The minimum direct gap of Zn2As2O7 (C2/m) was to be brought to 2.091 eV, within 0.008 eV, by choice of the biaxial strain in the (100) plane. The runs used PBE in VASP. The set of settings was fixed in advance at 0, +0.5, +1 and +1.5 %, so runs could be made at these values only.

The first run, at 0 %, gave 2.132 eV.
After the first run at an extreme setting gave a value that was too high, the search was limited to settings on one side. The result for +0.5 % was 2.096 eV.
The result fell within the tolerance, and no further runs were needed.